Out of 9 crystals of space group Cm that contain tin, one is sought whose shear modulus equals 15 GPa within 2 GPa. The shear modulus is computed candidate by candidate with PET-MAD-S 1.6 in UPET.

The formation energy of every candidate is known from earlier calculations. The following table collects these values.

| candidate | formation energy (eV/atom) |
|---|---|
| Cs6ZnSnS6 | −1.269 |
| Si2GeSn2C3 | 0.583 |
| SiSnPb | 0.276 |
| Si4Ge4SnC | 0.202 |
| HfSnC2 | 0.126 |
| In5Ag4Sn3 | 0.011 |
| Ge2Sn2Te3Se | −0.175 |
| Si10SnC | 0.209 |
| PtSnTe2S2 | −0.354 |

Earlier work on crystals of space group Cm that contain tin links the formation energy to the shear modulus. Where the formation energy is higher, the shear modulus is mostly higher as well. This guides the selection.

For the first candidate, SiSnPb, the shear modulus is 22 GPa. This result is too high. A crystal with a lower formation energy is taken next. This is In5Ag4Sn3, with a formation energy of 0.011 eV/atom, and it gives 16 GPa. This is the crystal that was looked for. No further candidate needs to be examined.